# Screening crystals that contain lead for a target effective hole mass

We search 12 crystals that contain lead for one with an effective hole mass of 1.805 mₑ. A deviation of up to 0.050 mₑ is accepted. Each candidate is calculated in turn with PBE in SIESTA 5.4.2. The table below gives the band gap for each candidate. These values come from earlier calculations.

```
candidate,structure,band gap (eV)
SrZrSnPbO6,P4/mmm,1.313
Zr2Pb3O7,I4/mmm,2.102
Mg3Pb2SeS4,Imm2,1.089
ZrAl2PbO6,R32,2.167
ZrAl2PbO6,P-3m1,0.781
Na2TiPbO4,I-4m2,0.727
ZrHfSnPb3O9,Cm,2.820
TaAlPb2O6,P4/mmm,1.534
Ca2Hf3PbO9,P4/mmm,2.809
NaSrLaTi4PbO12,P-42m,1.716
Mg3Sn2PbSe3S3,Cm,0.663
HgPbTe2,R3m,0.521
```

Earlier results for crystals that contain lead show a pattern. Those with a larger band gap mostly have a larger effective hole mass. This guides our choice among them. The first candidate is NaSrLaTi4PbO12. Its effective hole mass comes out at 1.065 mₑ. The value is too low. We therefore choose a crystal with a larger band gap. That crystal is ZrHfSnPb3O9, with 2.820 eV. It gives 1.797 mₑ. The value meets the target of 1.805 mₑ. The search ends with this crystal.